At which share of V replaced by Hf does the maximum zone-centre vibration frequency of VCo (CsCl type) come to 161.3 cm⁻¹, within 6.0 cm⁻¹? The question was answered with PET-OMat-S calculations carried out in UPET 0.3.1. Runs are available at 0, 25, 50, 75 and 100 % and at no other settings, which means the setting in question can only be one of these.

At 50 %, the first value obtained is 223.4 cm⁻¹. Being too high, this value calls for a second run to settle the direction, made at 100 % and giving 162.8 cm⁻¹. Since the value is within the tolerance, the search ends at this run, having used two runs in total.